For Si9Sn7 (R3m), we look for the biaxial strain in the (0001) plane that gives a density of 4.35 g/cm³ (within 0.02 g/cm³). Calculations with GFN1-xTB in tblite will tell us. The answer must come from the settings we can actually run. Those are -4.5, -3, -1.5 and 0 %, and only those.

We begin with a run at -3 %. It returns 4.40 g/cm³.

So far the value is too high. Since stretching a crystal usually lowers its density, the search moves to -1.5 %. That run gives 4.32 g/cm³.

Here we must stop. The results for -3 % and -1.5 % bracket the target of 4.35 g/cm³. Yet both miss the tolerance, and there is no setting between them. We report -1.5 % as the closest, with 4.32 g/cm³. Linear interpolation puts the target near -2.1 %.